We sought the isotropic strain at which the energy above the undeformed crystal of Ti (hcp) reaches 53 meV/atom to within 3 meV/atom, using r2SCAN calculations in the unnamed plane-wave code. Runs are available at -3, -2.5, -2, -1.5, -1 and −0.5 % and at no other settings.

We began at −0.5 %, which yielded 1 meV/atom. The current result was too low, and given that the energy rises as the crystal is deformed further, the appropriate next setting was −1.5 %. This run returned 13 meV/atom. The value moved towards the target without reaching it. A further calculation at −2.5 % returned 38 meV/atom. As the shift was in the right sense but too small, the search continued to −3 %, where the value was 55 meV/atom. This meets the target: at −3 %, the value is 55 meV/atom, reached after four runs.